## K2BrCl (P4/mmm): finding the biaxial strain in the (001) plane that gives the wanted band gap

At what biaxial strain in the (001) plane does the band gap of K2BrCl (P4/mmm) reach 4.898 eV, within 0.007 eV? We answer this with PW91 calculations in FLEUR. The structures used here come from an earlier relaxation with PBEsol. Pick from -1, 0, +1 and +2 %. Those are the only settings we can run.

The first run, at 0 %, gives 4.848 eV. This is below the target. One point alone shows no direction, so we add a run at +2 %. It gives 4.757 eV. The linear estimate from the last two runs is about −1.1 %. The nearest setting is −1 %. There we get 4.895 eV. This is close enough to the target of 4.898 eV, and we stop after three runs.